Which of 13 crystals that contain titanium has a formation energy of -3.412 eV/atom within 0.100 eV/atom? Candidates are calculated one at a time with r2SCAN in VASP. Known mean nearest-neighbour distances of the candidates, from earlier calculations, are as follows.

```
candidate  structure  mean nearest-neighbour distance (Å)
BaTi2SnO7       Imma                               2.0231
La2Ti2O7       Fd-3m                               2.0648
CaTiPb2O6       P4mm                               2.0712
Ti3AlSi        Pm-3m                               2.4781
HfTi3O8         C222                               1.9442
Cs2TiPCl       P-6m2                               3.0269
Ti2Ni         I4/mcm                               2.5270
TiNbO4         I-4m2                               1.9973
TiAu2         I4/mmm                               2.8101
TiCu2AgW        I4mm                               2.6871
TiSe2           Pbcn                               2.4690
Li2TiWO6      P4/mmm                               1.9817
ZrTi3O8         Pmmm                               1.9725
```

Guide for crystals that contain titanium: a larger mean nearest-neighbour distance mostly means a higher formation energy, according to earlier results.

The search starts with Ti2Ni, which gives -0.265 eV/atom.

The last value is too high. Moving to a smaller mean nearest-neighbour distance, the next candidate is HfTi3O8, with 1.9442 Å. It gives -3.489 eV/atom.

The target of -3.412 eV/atom is met by this crystal, and the search stops here.